The search covers 9 sheets that contain nickel. The goal is an ionisation energy of 6.52 eV within 0.09 eV, calculated for each candidate in turn with rev-vdW-DF2 in VASP 6.6.1. We start from known values. The next table gives the mean nearest-neighbour distance of each candidate from earlier work.

```
candidate          form  mean nearest-neighbour distance (Å)
NiCl2          3 layers                                 2.38
NiPbI4         2 layers                                 2.86
MnNiP2S6   single layer                                 2.14
MnNi2Cl6   single layer                                 2.40
NiPO3      single layer                                 1.68
NiPtO4         2 layers                                 1.92
NiO2           2 layers                                 1.88
NiI2       single layer                                 2.72
CdNi2Br6   single layer                                 2.57
```

Past results for sheets that contain nickel guide the search. In these crystals a larger mean nearest-neighbour distance mostly means a lower ionisation energy. The first candidate is NiO2, and its ionisation energy comes out as 8.24 eV. The value is too high. Next is NiI2, whose mean nearest-neighbour distance of 2.72 Å is larger, and the result is 5.28 eV. A straight line through the two latest results reaches the target at a mean nearest-neighbour distance of about 2.37 Å. The best match left is NiCl2 (2.38 Å), and it yields 6.64 eV. A linear estimate from the last two results points to a mean nearest-neighbour distance near 2.41 Å. The closest remaining candidate is MnNi2Cl6 (2.40 Å), which yields 6.28 eV. None of the untried candidates has a mean nearest-neighbour distance between 2.38 Å and 2.40 Å, the range that the results and the search rule point to. The search therefore ends without a match after four runs. The closest value comes from NiCl2: 6.64 eV.